The band gap of crystals that contain barium and how to select by it

Which of 8 crystals that contain barium has a band gap of 3.05 eV, to within 0.10 eV? We calculate the band gap for one candidate at a time, using PBE in CP2K.

The table below lists, for each candidate, the formation energy obtained in earlier calculations.

\begin{tabular}{lrr}
\hline
candidate & structure & formation energy (eV/atom) \\
\hline
Ba3Mg2Ta3Sb10 & Amm2 & -0.0933 \\
BaSrNiWO6 & F-43m & -2.3577 \\
BaSrMg4Sb4 & P-3m1 & -0.7428 \\
BaCd2As2 & P-3m1 & -0.6398 \\
Ba2CuTe3 & P-6 & -0.8486 \\
Ba2SbI & P4/mmm & -1.4046 \\
Ba3CaH8 & Pm-3m & -0.4575 \\
BaCaZr2O6 & Imm2 & -3.2598 \\
\hline
\end{tabular}

For crystals that contain barium, earlier results indicate that formation energy and band gap mostly run against each other. A higher formation energy tends to mean a smaller value of band gap, and we let this steer the search.

The search opens with BaSrMg4Sb4, whose band gap is 0.99 eV. The value lies below the target, so the next candidate should have a lower formation energy. We take BaCaZr2O6, with −3.2598 eV/atom, and obtain 3.63 eV. Joining the last two results by a straight line, we expect the target near a formation energy of −2.7068 eV/atom. The closest remaining candidate is BaSrNiWO6, at −2.3577 eV/atom, which yields 1.36 eV. Having completed three runs, we can state the outcome of the exercise. The rule of the search, read against the results obtained, requires a formation energy between −3.2598 eV/atom and −2.3577 eV/atom if the crystal is to reach 3.05 eV. Since none of the remaining candidates has a formation energy in that range, the search stops here without a match, the nearest result being 3.63 eV for BaCaZr2O6.